### Locating the biaxial strain in the (001) plane at which SrCoO3 (cubic perovskite) attains a given strain normal to the plane

Using VASP 6.6.1 with PBEsol, we determine the biaxial strain in the (001) plane at which the strain normal to the plane of SrCoO3 (cubic perovskite) comes to −1.08 %, allowing a tolerance of 0.10 %. Runs are limited to -1, -0.5, +0.5 and +1 %, and no intermediate settings are available.

Starting at +0.5 %, we obtain −0.54 %. Physically, a crystal that is stretched in a plane usually gets thinner across it. As the value so far is too high, the next run was made with +1 %, which yields −1.04 %. The result is within the tolerance of the target value, so no further runs are needed.